The aim here is to find the biaxial strain in the (0001) plane for which Zr3Mo3Si2 (R32) has a volume per atom of 16.96 Å³, within 0.04 Å³, using PET-OMAD-S calculations in UPET. Runs are limited to -2, -1, 0, +1 and +2 %, and no intermediate settings are available.

The initial calculation at 0 % yields 16.55 Å³.
So far the value is too low. It is known that stretching a crystal usually gives it more volume. The search therefore moves to +1 %, which gives 16.75 Å³.
The last two results define a straight line that meets the target at about +2.1 %. At +2 %, the nearest setting available, the value is 16.94 Å³.
This agrees with the target of 16.96 Å³ within the tolerance, and the search ends after three runs.